### Screening crystals that contain hydrogen for a target bulk modulus

Goal: among 10 crystals that contain hydrogen, find one with a bulk modulus of 197.63 GPa within 7.00 GPa. Each candidate is calculated in turn with WC using SIESTA 5.4.2.

Each candidate's mean nearest-neighbour distance, known from earlier calculations, is shown in the table.

| candidate | mean nearest-neighbour distance (Å) |
|---|---|
| NaH (rock salt) | 2.406 |
| Na2ZnHgH6 (Fm-3m) | 1.999 |
| RbH (rock salt) | 2.968 |
| NbH2 (fluorite) | 1.962 |
| Li4AsH (I4_1/a) | 1.969 |
| VH2 (fluorite) | 1.808 |
| LiH (rock salt) | 2.002 |
| LaH2F (P6/mmm) | 2.352 |
| CsH (rock salt) | 3.131 |
| KH (rock salt) | 2.810 |

For crystals that contain hydrogen, a larger mean nearest-neighbour distance has mostly gone with a lower bulk modulus in earlier results. The choice is guided by that.

A first calculation, for Li4AsH, returns 29.28 GPa. With the value too low, VH2 is tried next for its smaller mean nearest-neighbour distance of 1.808 Å. Result: 194.58 GPa. With a result matching 197.63 GPa, this crystal is the one looked for. It took two runs.